For AlP (zinc blende), the strain along [110] under uniaxial stress is varied until the minimum direct gap reaches 3.01 eV within 0.01 eV. Each run is a PBEsol calculation in VASP. The data set covers -4.5, -3, -1.5 and 0 % and no intermediate settings.

At -1.5 %, the starting run gives 3.10 eV.

The value is above the target. With only one run, the direction is not yet known, so -3 % is tried next and gives 3.01 eV.

With the target of 3.01 eV met within the tolerance, the search ends.